Which of 11 crystals that contain cadmium has a band gap of 0.76 eV, within 0.10 eV? I calculate the band gap candidate by candidate with HSE06 in VASP 6.6.1. I took the crystal structures from a previous relaxation with PBEsol. The mean atomic mass is already known for each candidate:

| candidate | mean atomic mass (u) |
|---|---|
| Cd2Sn4Se3S3 (P2/m) | 86.1 |
| CdSnTeSe (P4mm) | 109.4 |
| Cd3Hg2Te5 (I-4m2) | 137.6 |
| Zn2CdBr4F2 (I4/mmm) | 66.8 |
| Cd4TeS3 (Pmm2) | 84.2 |
| Cd2HgTe3 (P3m1) | 134.7 |
| Mg2ZnCdO4 (Cm) | 36.3 |
| CdTe (P3_121) | 120.0 |
| MgCd2Te3 (P3m1) | 105.3 |
| Cs2CdPbCl6 (Fm-3m) | 79.8 |
| GaCd2AgTe4 (I-42m) | 114.1 |

Among crystals that contain cadmium, a higher mean atomic mass has mostly gone with a smaller band gap in earlier results. I let this guide my choice. Run 1: GaCd2AgTe4, with a band gap of 1.40 eV. Too high. The next candidate has a higher mean atomic mass: Cd2HgTe3 (134.7 u). The result is 0.83 eV. This is the crystal sought. The search is complete.